Question: at which shear strain between [001] and [110] does the mean nearest-neighbour distance of Sr2MgReO6 (Fm-3m) reach 2.1168 Å, within 0.0020 Å? The answer is obtained from PET-OMat-S calculations in UPET. Calculations are available only at 0, +2.25, +4.5 and +6.75 %.

Run 1: 0 %, result 2.1227 Å.

The value from the first run, taken at the outermost setting, was too high. This left one side of the range open, and +4.5 % was tried next, with the result 2.1116 Å.

A straight line through the last two runs reaches the target at about +2.4 %. The nearest available setting is +2.25 %, which gives 2.1174 Å.

This satisfies the tolerance for the target value 2.1168 Å, and the search ends after three runs.